To locate the share of Ge replaced by Si giving a maximum zone-centre vibration frequency of 439.5 cm⁻¹ (within 2.0 cm⁻¹) for Li9Ge4 (P6_3/mmc), a series of PET-OMat-S calculations was run in UPET. The grid of settings comprised 37.5, 62.5, 87.5 and 100 % only.

The search began at 100 %, where the value was 486.2 cm⁻¹. A value that was too high came from the first run, which used an extreme setting. The remaining settings all lay on one side, so 87.5 % was taken next, with a result of 484.8 cm⁻¹. The value had moved towards the target without reaching it, so the search continued in the same direction at 37.5 %, giving 438.3 cm⁻¹. This agreed with the target of 439.5 cm⁻¹ within the tolerance, and no more runs were needed after three runs. An interpolation of the results indicated that exactly 439.5 cm⁻¹ would be obtained at roughly 38.8 %.